The share of O replaced by S at which SnPbO2 (single layer) reaches a given band gap

The question here is what share of O replaced by S brings the band gap of SnPbO2 (single layer) to 1.629 eV, within 0.080 eV. Runs with HSE06@PBE in GPAW are used to find it. Before these calculations, all structures were relaxed with a different method, PBE. The settings covered by the runs are 0, 25, 75 and 100 %. No other settings can be checked with this data.

The search starts at 75 %, where the result is 2.470 eV.
This is too high. With one run it is not yet clear which way to go, so a second run is made at 25 %. It gives 2.781 eV.
Going in that direction made the result worse, so the run at 100 %, on the other side, comes next and gives 1.649 eV.
The result is within the tolerance, so the search stops here.